This search looks for the biaxial strain in the (0001) plane that gives ZrSn4Se2S8 (P3m1) a band gap of 0.983 eV, within 0.008 eV. All runs use r2SCAN+rVV10 in VASP. All geometries were relaxed with PBE+D3(BJ) beforehand. Runs can only be done at the following settings: 0, +0.5, +1 and +1.5 %.

The first result, at 0 %, is 0.820 eV. The first run already used the setting at one end of the range, and the result came out too low. That leaves only the settings on one side, so the next run uses +0.5 %, which gives 0.894 eV. A linear estimate from the last two runs gives about +1.10 %. The nearest setting we can use is +1 %, and it gives 0.964 eV. That moved in the right direction, just not far enough. The next run is at +1.5 %, with a result of 0.988 eV. With that, the result is inside the tolerance and no further runs are needed.